### Dependence of the density of HfO2 (Pnma) on biaxial strain in the (100) plane

The question is at which biaxial strain in the (100) plane the density of HfO2 (Pnma) comes to 11.95 g/cm³ to within 0.02 g/cm³. It is answered by calculations with PBE in VASP 6.6.1. The protocol allows calculations at -2.25, -1.5, -0.75 and 0 % and at no intermediate or further settings.

The first run is made at 0 % and gives 11.62 g/cm³. The current result is too low. It is known that stretching a crystal usually lowers its density, so the search moves to -0.75 %, where the value is 11.73 g/cm³.

Drawing a straight line through the two latest results puts the target near -2.25 %, so the next run is at -2.25 %. It gives 11.95 g/cm³. This is within the tolerance, and the search ends.